At which biaxial strain in the (110) plane does the volume per atom of ZnCu2GeSe4 (I-42m) reach 22.8 Å³, within 0.1 Å³? We answer this with calculations using HSE06 in the unnamed plane-wave code. Runs can be done at 0, +0.75, +1.5 and +2.25 %, and at no other setting.

We start at 0 %. The result is 22.1 Å³.

The next run uses +1.5 % and gives 22.5 Å³. This choice follows from two facts: the value so far is too low, and stretching a crystal usually gives it more volume.

The linear estimate from the last two runs is about +2.63 %. At +2.25 %, the nearest available setting, the result is 22.8 Å³.

No further runs are needed, because this value is within the tolerance. In total, the search took three runs.

All runs from this section are collected in the following table, in the order they were carried out.

```
strain (%),volume per atom (Å³)
0,22.1
1.5,22.5
2.25,22.8
```